For Ta3Nb3C2N4 (Pm), we search for the biaxial strain in the (010) plane that gives a density of 10.68 g/cm³, within 0.01 g/cm³, using PET-OMat-S as implemented in UPET 0.3.1. We compute this quantity only at -1.5, -1, -0.5 and 0 %.

At 0 %, the calculation yields 10.53 g/cm³. Because stretching a crystal usually lowers its density and the present value is too low, we choose -1 % as the next setting. It gives 10.69 g/cm³. This run satisfies the tolerance and completes the search.